I looked for the strain along [010] under uniaxial stress that brings the volume per atom of BaTiO3 (Amm2) to 13.92 Å³, within 0.02 Å³, using PBE in VASP and trying one setting after another. Bear in mind that the calculations can be set up at 0, +1, +2 and +3 % and at no other settings.

I started at 0 % and got 13.55 Å³. The value so far was too low, and since stretching a crystal usually gives it more volume, the next setting had to lie on the side that corrects this. I chose +1 %, which gave 13.67 Å³. The last two runs, joined by a straight line, point to about +3.1 %. I ran the nearest setting available, +3 %, which came out at 13.91 Å³. Since this lies within the tolerance, the search was complete after three runs.